### Finding the biaxial strain in the (100) plane that gives Ga5InSe4S2 (Cm) a chosen minimum direct gap

The question is which biaxial strain in the (100) plane brings the minimum direct gap of Ga5InSe4S2 (Cm) to 0.65 eV, within 0.02 eV. Calculations with PBE+D3(BJ) in VASP answer it. Runs are possible only at 0, +1.2, +2.4 and +3.6 %.

Starting at 0 % yields 0.88 eV. The first setting lay at the edge of the range. The resulting value was too high. The search could only continue in one direction. It continued with +1.2 %. The value there is 0.80 eV.

A straight line through the last two runs reaches the target near +3.5 %. The nearest available setting is +3.6 %. It gives 0.62 eV. One result is above the target, the other below: at +1.2 % and +3.6 %. The next run, at +2.4 %, lies between them. It yields 0.71 eV. The results for +2.4 % and +3.6 % straddle 0.65 eV. These settings are neighbours. Neither result is close enough. +3.6 % gives the nearest value, 0.62 eV. A straight line between the two results meets the target near +3.2 %.